Biaxial strain in the (0001) plane as a handle on the minimum direct gap of SnC (wurtzite)

Here's the question: at which biaxial strain in the (0001) plane does the minimum direct gap of SnC (wurtzite) reach 1.23 eV, to within 0.01 eV? We answer it with GLLB-SC calculations in GPAW. For the structures, we used ones already relaxed with PBE, a separate method from the one used here. The runs available to us cover -0.75, 0, +0.75 and +1.5 %, and nothing in between.

We start at 0 % and get 1.19 eV. That's too low, and from one run we can't tell which way to move, so the next run is at +1.5 %. It gives 1.06 eV. Drawing a straight line through these two points, the target falls at roughly -0.46 %. We go to -0.75 %, the closest setting we can use, and get 1.23 eV. Here the result is inside the tolerance, and the search is done after three runs.